### Density of states near the Fermi level among films that contain titanium

Problem: find one of 10 films that contain titanium with a density of states near the Fermi level of 0.514 states/eV per atom, allowing 0.020 states/eV per atom. Calculations use PBE in GPAW 26.7.0, one candidate at a time. Values of mean nearest-neighbour distance for the candidates, known from earlier calculations, are given in the table.

| candidate | crystal structure | film | mean nearest-neighbour distance (Å) |
|---|---|---|---|
| TiNiSi4(11-20) | R-3m | 3.7 Å | 2.32 |
| TiTaV3(110) | – | 8 Å, Ti at the surface | 2.53 |
| TiAl(110) | P4/mmm | 12.0 Å | 2.80 |
| ZrTiSi2(010) | Pmc2_1 | 15.5 Å | 2.53 |
| Ti4AlGaSi2(010) | – | 10 Å, Al at the surface | 2.55 |
| HfTi2N3(001) | Immm | 9.3 Å | 2.11 |
| TiGa2Co3(110) | – | 12 Å, Ti at the surface | 2.47 |
| TiPtSi2(100) | Pmn2_1 | 4.0 Å | 2.47 |
| Ti4CS(100) | I-4m2 | 4.5 Å | 2.16 |
| Zr2TiNbSi4(100) | – | 8 Å, Nb at the surface | 2.51 |

Earlier results for films that contain titanium show that those with a larger mean nearest-neighbour distance mostly have a higher density of states near the Fermi level. This guides the choice of the next candidate.

1. The first run concerns ZrTiSi2(010) and gives 0.637 states/eV per atom.
2. The value exceeds the target, so the choice moves to a smaller mean nearest-neighbour distance. TiGa2Co3(110) (2.47 Å) gives 0.826 states/eV per atom.
3. The rule of thumb fails for TiGa2Co3(110): its result is further from the target. The mean nearest-neighbour distance does not account for everything, so the search goes on. We are above the target. We pick a crystal with a smaller mean nearest-neighbour distance. That is TiNiSi4(11-20), with 2.32 Å, and it gives 0.518 states/eV per atom.

The result meets the target of 0.514 states/eV per atom, so this is the crystal that was looked for.